Find the biaxial strain in the (10-10) plane for which the minimum direct gap of AlGaCu2O4 (P-3m1) equals 1.96 eV, within 0.02 eV. The calculations use PBEsol and run in the unnamed code. The runs can be done at 0, +1.2, +2.4 and +3.6 %. No other settings are possible.

Start with +2.4 %. The calculation returns 1.82 eV. The value is below the target. We do not yet know the direction. A second run at +1.2 % gives 1.97 eV.

That is within the tolerance, and no further run is needed. The exact target of 1.96 eV would lie at about +1.28 %, by interpolation between the runs.